For BaO (rock salt), the question is which share of Ba replaced by Cd brings the volume per atom to 15.85 Å³, within 0.40 Å³. This is answered by calculations with PBE in VASP 6.6.1. Runs are limited to 0, 25, 50, 75 and 100 %, and no intermediate settings are available.

The first run, at 50 %, gives 18.35 Å³.

Because this is above the target and one run cannot show the trend, a second run at 25 % is needed. It yields 20.39 Å³.

A linear estimate from the last two results places the target near 81 %. We therefore run at 75 %, the closest available setting, and obtain 16.08 Å³.

The deviation from the target is now within the tolerance. In all, three runs were made.